# Exercise: setting the minimum direct gap of LiI (rock salt) by changing the pressure

At which pressure does the minimum direct gap of LiI (rock salt) reach 4.06 eV, within 0.05 eV? We answer this with PBE calculations in the unnamed plane-wave code. The available runs cover -1, 0, 0.9, 2.1, 4.5, 9, 15, 22.5 and 30 GPa, and no other settings.

At 0 GPa, the first calculation gives 4.26 eV. The result is too high, but a single run cannot tell us which way to move. A second run at 4.5 GPa gives 4.93 eV. Fitting a straight line through the last two runs gives about -1.34 GPa for the target. The next run is therefore at -1 GPa, the nearest available setting, and gives 4.05 eV. That is close enough to the target of 4.06 eV, and we stop after three runs.